The aim is to find the strain along [1-100] under uniaxial stress at which CaMg2Bi2 (P-3m1) has a mean nearest-neighbour distance of 2.9807 Å, within 0.0008 Å. Each run is a PBEsol calculation in VASP. No settings other than -1, -0.5, 0, +0.5 and +1 % can be run.

A first calculation at +1 % yields 2.9907 Å. Value too high. The correction follows from the fact that stretching a crystal usually moves its atoms apart, so +0.5 % is run next and gives 2.9891 Å. Not yet far enough. The search continues to -0.5 %, where the result is 2.9808 Å. That meets the target of 2.9807 Å. Search complete.